The minimum direct gap of Ba2SnO4 (I4/mmm) as a function of biaxial strain in the (001) plane

In this example, runs with vdW-DF-C09 in SIESTA are made at different settings of biaxial strain in the (001) plane until the minimum direct gap of Ba2SnO4 (I4/mmm) lies within 0.01 eV of 2.82 eV. Runs can be carried out at -3.6, -2.4, -1.2 and 0 %, and at no other setting.

We begin at -1.2 %, which yields 2.74 eV. The target is higher than this. A second run, at 0 %, is needed to see in which direction to proceed, and it gives 2.67 eV. A straight line through the last two runs reaches the target at about -2.6 %. The nearest available setting is -2.4 %, which gives 2.82 eV. This is within the tolerance, so the search ends.